# Screening sheets that contain indium by band gap

Problem: which of 12 sheets that contain indium has a band gap of 0.807 eV, within 0.070 eV? The band gap is calculated with LDA in CP2K, one candidate at a time.

Previous calculations provide the mean nearest-neighbour distance of all candidates. They are collected in the following table.

```
candidate                       form  mean nearest-neighbour distance (Å)
InBiPBr                 single layer                                 2.79
InSb                    single layer                                 2.94
GaInTe2      turned 180°, Te over In                                 2.66
ScInGeTe4               single layer                                 2.81
InSbTe3                     3 layers                                 2.96
InCl3                   single layer                                 2.51
InTe            parallel, Te over Te                                 2.78
InBCO                   single layer                                 1.87
Ga5InTe6                single layer                                 2.55
In12TeSe10S             single layer                                 2.61
ScInTeSe2               single layer                                 2.72
GaInSe3                 single layer                                 2.48
```

Earlier results for sheets that contain indium show that those with a larger mean nearest-neighbour distance mostly have a smaller band gap. This guides the choice of the next candidate.

First candidate: ScInTeSe2, with 0.158 eV.

To raise the result, Ga5InTe6 is taken next, with a smaller mean nearest-neighbour distance of 2.55 Å. It gives 1.502 eV.

Fitting a straight line to the last two results gives a mean nearest-neighbour distance of roughly 2.64 Å. Of those left, GaInTe2 (2.66 Å) is nearest, and its value is 0.774 eV.

This is the crystal that was looked for. The search took three runs.